The goal is to find the share of In replaced by Ga at which the band gap for InSe (P-6m2) comes to 0.816 eV, within 0.030 eV. I ran PBEsol+D3 calculations in SIESTA 5.4.2 at several settings. The crystal structures were relaxed beforehand with a different method, r2SCAN+D3(BJ). Keep in mind that runs are only possible at 0, 12.5, 50, 87.5 and 100 %, so the answer has to be one of those settings.

At 12.5 %, the first calculation comes out at 0.348 eV.

Too low. With only one point it isn't clear which way to move, so I tried 0 % next and got 0.339 eV.

That went the wrong way, so the next setting is 87.5 %, on the opposite side. It comes out at 0.800 eV.

That's within the tolerance, so the search is done.